Search log for Sr2TiSnO6 (P4/mmm): which pressure gives a band gap of 2.93 eV, with a tolerance of 0.01 eV? Each point is a rev-vdW-DF2 calculation in CP2K 2026.2. Structures were relaxed beforehand with PBEsol. Runs can be done at 0, 3, 6 and 9 GPa only.

Starting point 6 GPa yields 3.05 eV. That is too high, and one run does not show which way to move, so a second run goes at 3 GPa. It gives 2.99 eV. Drawing a straight line through the two latest results puts the target at about 0.0 GPa, so 0 GPa is used as the nearest available setting. Result: 2.93 eV. Close enough to 2.93 eV. Done after three runs.